# Finding the strain along [0001] under uniaxial stress that gives GaBSbP (P3m1) a target mean nearest-neighbour distance

For GaBSbP (P3m1), the strain along [0001] under uniaxial stress giving a mean nearest-neighbour distance of 2.1315 Å within 0.0010 Å is sought through PBEsol calculations in VASP 6.6.1. We considered exclusively the values -4.5, -3, -1.5 and 0 %.

The first run, at -1.5 %, gives 2.1392 Å. Physical reasoning sets the next step: stretching a crystal usually moves its atoms apart. As the value is too high, the search continues at -4.5 % and obtains 2.1238 Å. Next comes -3 %, the setting closest to the linear estimate of about -3.0 %. It gives 2.1313 Å. The result agrees with the target of 2.1315 Å within the tolerance, and the search is complete.

All runs described above are listed below in the order in which they were performed.

<table>
<tr><th>strain (%)</th><th>mean nearest-neighbour distance (Å)</th></tr>
<tr><td>-1.5</td><td>2.1392</td></tr>
<tr><td>-4.5</td><td>2.1238</td></tr>
<tr><td>-3</td><td>2.1313</td></tr>
</table>